# Setting the density of AlGa4Sb5 (R3m) with the biaxial strain in the (11-20) plane: a worked example

Here is our question. At which biaxial strain in the (11-20) plane does the density of AlGa4Sb5 (R3m) reach 5.30 g/cm³, within 0.01 g/cm³? We answer it with r2SCAN calculations in VASP 6.6.1. Keep in mind that only a few settings are available. They are -1.6, -0.8, 0, +0.8 and +1.6 %.

At 0 %, the first calculation yields 5.24 g/cm³.

The current value is too low. Here the physics helps, since stretching a crystal usually lowers its density. The next setting is therefore -0.8 %. It gives 5.30 g/cm³.

This is within the tolerance. So the search stops here.